Calculations with PBE+U in VASP are performed on one candidate at a time to find which of 12 crystals with the spinel structure has a lattice parameter a of 8.64 Å, within 0.02 Å.

For all candidates the mean atomic mass is available beforehand, as given below.

| candidate | mean atomic mass (u) |
|---|---|
| CrPd2O4 | 47.0 |
| Al2CoO4 | 25.3 |
| GeNi2O4 | 36.3 |
| AlNi2O4 | 29.8 |
| CoRh2O4 | 47.0 |
| Cr2CdO4 | 40.1 |
| Cr2CoO4 | 32.4 |
| MnNi2O4 | 33.8 |
| Cr2CuO4 | 33.1 |
| ZnCo2O4 | 35.3 |
| Fe2RhO4 | 39.8 |
| MnPt2O4 | 72.7 |

Earlier results indicate that, within crystals with the spinel structure, the lattice parameter a mostly rises with the mean atomic mass: those with a higher mean atomic mass have a larger lattice parameter a. The search was directed on this basis. Calculation of ZnCo2O4 as the first candidate yields 8.15 Å. To raise the result, a crystal with a higher mean atomic mass is selected: CrPd2O4 (47.0 u). Its calculation yields 8.80 Å. The value is too high, and Fe2RhO4, having a lower mean atomic mass of 39.8 u, is therefore examined. It gives 8.69 Å. A straight line through the last two results places the target at a mean atomic mass of about 36.5 u. Of the remaining candidates, GeNi2O4 comes nearest (36.3 u) and gives 8.31 Å. After four runs, the search was concluded without a match. A mean atomic mass between 36.3 u and 39.8 u is indicated for the sought crystal by the guiding rule and the data collected, but no untried candidate lies within that range. The nearest result was that of Fe2RhO4, 8.69 Å.